We want the lattice parameter a of Zr3CN2 (I4/mmm) to be 4.5666 Å, give or take 0.0040 Å. The setting we change is the share of Zr replaced by Hf. Each run is a PET-MAD-S 1.6 calculation in UPET. Pick from 0, 33.3, 50, 83.3 and 100 %. Those are the only settings we can run.

The first run, at 0 %, gives 4.6356 Å. The first run sat at one end of the settings, and the value was too high. There is nowhere to go but the other way. So the next run uses 50 %, which gives 4.5998 Å. The linear estimate from the last two runs is about 96 %. The nearest setting is 100 %. There we get 4.5642 Å. That falls within the tolerance. We are done after three runs.